At which pressure does the mean nearest-neighbour distance of NiCu5Sn2 (Amm2) reach 2.592 Å, within 0.002 Å? We answer this with calculations using PET-OMat-S in UPET. Runs are available at 0, 2.5, 5, 7.5 and 10 GPa and at no other settings.

To begin, we try 10 GPa. The result is 2.557 Å. It helps to recall that pressure usually brings the atoms closer together. With the value too low, this points us toward 5 GPa, which gives 2.579 Å. From a linear estimate through the last two runs we get about 2.0 GPa, so we run at the nearest available setting, 2.5 GPa. It gives 2.592 Å. That result is close enough to 2.592 Å, and we can stop.

The runs described so far are summarised below, in the order in which they were done.

\begin{tabular}{lr}
\hline
pressure (GPa) & mean nearest-neighbour distance (Å) \\
\hline
10 & 2.557 \\
5 & 2.579 \\
2.5 & 2.592 \\
\hline
\end{tabular}